**A crystal with a set band gap, chosen from crystals that contain potassium**

One candidate at a time, WC calculations in Quantum ESPRESSO 7.5 give the band gap of 9 crystals that contain potassium, with the aim of reaching 0.656 eV within 0.090 eV. All structures used here had first been relaxed with PBEsol. The table below gives the known mean atomic mass of each candidate.

| candidate | mean atomic mass (u) |
|---|---|
| KGaSnO4 (P6_3) | 41.6 |
| KIO3 (P2_1/m) | 42.8 |
| K4ZnP2 (R-3m) | 40.5 |
| KNi2Se2 (I4/mmm) | 62.9 |
| KNaGa2Te4 (I422) | 89.0 |
| KBeSb (P6_3mc) | 56.6 |
| K3Li3AsP (R3m) | 30.5 |
| KCu2Se2 (I4/mmm) | 64.8 |
| KLaTi2O6 (Pmm2) | 37.0 |

Since earlier results for crystals that contain potassium show that those with a higher mean atomic mass mostly have a smaller band gap, the mean atomic mass of each candidate offered a guide to where its band gap would lie.

The first result is that of KCu2Se2: 0.000 eV. This is too low, so a crystal with a lower mean atomic mass is next: KBeSb, whose mean atomic mass is 56.6 u. It gives 0.599 eV. With this, the search has found the crystal it was looking for after two runs.